Exercise: at which pressure does the density of MgGaAgPt (F-43m) reach 10.672 g/cm³, within 0.030 g/cm³? We answer this with calculations using PBEsol in GPAW 26.7.0. The allowed settings are 0, 2, 4 and 8 GPa. We cannot run a calculation at any other setting.

We start at 0 GPa. The result is 10.355 g/cm³. The value so far is too low. We know that pressure raises the density. So the next setting is 4 GPa, on the side this points to. It gives 10.664 g/cm³. The target of 10.672 g/cm³ is reached within the tolerance. The search ends after two runs.